**Matching a required Young's modulus within a set of crystals that contain titanium**

Here the search runs over 9 crystals that contain titanium. The aim is a Young's modulus of 200.0 GPa, within 6.0 GPa, and each candidate is calculated separately with SevenNet-0 in SevenNet 0.13.0.

Earlier calculations give the formation energy of every candidate. These values are collected in the following table.

```
candidate   structure  formation energy (eV/atom)
Ti3Mn4Mo         Fmmm                       -0.34
HfTi2TaO8        C2/m                       -3.11
Sr2TiNbO6       Fm-3m                       -2.99
TiTa2Al9         C2/m                       -0.35
TiHg4GeSe8         C2                       -0.39
Hf2Ti2TaN5        R3m                       -1.62
BaSrTiNbO6       Pmmm                       -2.98
Ti2V2WMo         C2/m                       -0.11
TiInO3            R3c                       -2.23
```

Within crystals that contain titanium, earlier results show a higher formation energy mostly paired with a lower Young's modulus, and this is what guides the choice here.

1. For Ti2V2WMo, the first candidate, the calculation gives a Young's modulus of 85.0 GPa.
2. The value falls short, so we pick TiInO3, whose formation energy is lower at -2.23 eV/atom. It yields 131.4 GPa.
3. To bring the value up, we move to a lower formation energy and take HfTi2TaO8, at -3.11 eV/atom. The calculation gives 215.4 GPa.
4. The two latest results, taken on a straight line, point to a formation energy of roughly -2.95 eV/atom. We choose BaSrTiNbO6, whose formation energy of -2.98 eV/atom is the nearest remaining, and obtain 202.9 GPa.

This crystal satisfies the search, which ends here after four runs.